## What biaxial strain in the (110) plane gives Ta6SiGe (Pm-3) the in-plane stress we are after

The aim here is to find the biaxial strain in the (110) plane at which Ta6SiGe (Pm-3) has an in-plane stress of 3.0 GPa, give or take 0.3 GPa, using calculations with PBEsol in Quantum ESPRESSO. The choice is limited, as the calculations can be carried out only at -1, -0.5, +0.5 and +1 %.

Starting at +0.5 %, we obtain 1.5 GPa. At this point the value is too low. It is well established that more stretching needs more tensile stress, so +1 % is the sensible next step. It gives 2.9 GPa. That is within the tolerance, so the search stops here.